Calculations with LDA in VASP 6.6.1 are made for one candidate after another, to find which of 12 crystals of space group P6/mmm has a density of 12.66 g/cm³ within 0.40 g/cm³. Each candidate's mean atomic mass is known beforehand and given in the table.

```
candidate  mean atomic mass (u)
Ir                       192.22
BaAl9Fe2                  40.99
TaN                       97.48
Cu                        63.55
YbB2                      64.89
Mg                        24.30
TiO2                      26.62
CaGa2                     59.84
Ru                       101.07
Se                        78.97
AgB2                      43.16
LaGa2                     92.79
```

For crystals of space group P6/mmm, previous results indicate that the density is mostly higher where the mean atomic mass is higher. Candidates are chosen accordingly.

Starting with BaAl9Fe2, the result is 3.93 g/cm³. This is too low, so a crystal with a higher mean atomic mass is taken next: Ru, whose mean atomic mass is 101.07 u. It gives 12.49 g/cm³. This crystal is the one sought, and the search ends here.